### Finding the thickness of a film with (110) faces that gives AlIr (CsCl type) a chosen surface energy

Using Quantum ESPRESSO 7.5 with PBEsol, we search for the thickness of a film with (110) faces at which AlIr (CsCl type) reaches a surface energy of 2.169 J/m², within 0.020 J/m². Calculations are available only at the following settings: 4.2, 6.3, 8.5 and 10.6 Å.

Our starting point is 10.6 Å, which gives 2.106 J/m². Since the first run already sat at one end of the range of settings and its value was too low, the remaining candidates all lie on one side of it. Of these, 6.3 Å comes next, and it gives 2.228 J/m².

The target lies between the results at 6.3 Å and 10.6 Å, so the next run is at 8.5 Å, between the two. It gives 2.156 J/m². With this, the target of 2.169 J/m² is met within the tolerance, and the search is complete.